The aim was to find which of 9 crystals of three elements had a formation energy of -0.49 eV/atom, within 0.07 eV/atom. The formation energy was calculated for one candidate at a time with SevenNet-l3i5 in SevenNet.

Values of volume per atom for all candidates were available from earlier calculations and are tabulated below.

| candidate | structure | volume per atom (Å³) |
|---|---|---|
| CoNiPt6 | P4/mmm | 14.65 |
| Hg4TeSe3 | Cmmm | 25.73 |
| ZrTi3N4 | R-3m | 10.24 |
| PbAsO3 | Fm-3m | 12.89 |
| MnAg2N2 | P-3m1 | 12.12 |
| Sc2GaN3 | I4/mmm | 11.06 |
| LiAg2Bi | Heusler | 20.85 |
| TiAlP2 | P-4m2 | 21.65 |
| LaGaO3 | I4/mcm | 12.09 |

Earlier results for crystals of three elements showed that those with a larger volume per atom mostly had a higher formation energy. This trend guided the choice of candidates.

First, ZrTi3N4 was calculated. Its formation energy came out as -1.72 eV/atom.

The result lay below the target. The next candidate, CoNiPt6, had a larger volume per atom (14.65 Å³) and gave -0.07 eV/atom.

A linear estimate from the last two results placed the target near a volume per atom of 13.53 Å³. The closest candidate left was PbAsO3, at 12.89 Å³, which gave -1.00 eV/atom.

The search ended without a match. Based on the results so far and the rule that guided the search, the wanted crystal was expected to have a volume per atom between 12.89 Å³ and 14.65 Å³, but no untried candidate fell in that range. The closest result was that of CoNiPt6, at -0.07 eV/atom.